Finding a chosen formation energy among crystals that contain niobium

Which of 13 crystals that contain niobium has a formation energy of -0.720 eV/atom, within 0.100 eV/atom? The formation energy is calculated for one candidate at a time. The calculations use r2SCAN in VASP 6.6.1. The mean nearest-neighbour distance of every candidate is known from earlier calculations. Here they are.

| candidate | structure | mean nearest-neighbour distance (Å) |
|---|---|---|
| NbIrRu2O8 | Imm2 | 1.97 |
| KScNb2O6 | Amm2 | 2.08 |
| NbW4MoSi8Ge4 | Amm2 | 2.62 |
| TaNb2Sb | Ama2 | 2.71 |
| NbP | WC type | 2.54 |
| Nb2BiSbO10 | Pm | 1.94 |
| CsLiNb2O6 | P4/mmm | 2.18 |
| ZrNb2N3 | I4/mmm | 2.19 |
| NbPt | Pmma | 2.78 |
| NbRe3Te4S4 | R3m | 2.50 |
| Zr3NbGe2C2 | Cmm2 | 2.21 |
| Ta2Nb3P5 | C2/m | 2.47 |
| BaSrNb2O6 | Fm-3m | 2.20 |

Earlier results cover crystals that contain niobium. In them, the formation energy is mostly higher where the mean nearest-neighbour distance is larger. This helps decide which candidate to try.

ZrNb2N3 is calculated first. The result is -1.442 eV/atom.

Too low. The next candidate needs a larger mean nearest-neighbour distance. That is Ta2Nb3P5, at 2.47 Å. Its result is -0.631 eV/atom.

The search ends here. This crystal is the one sought.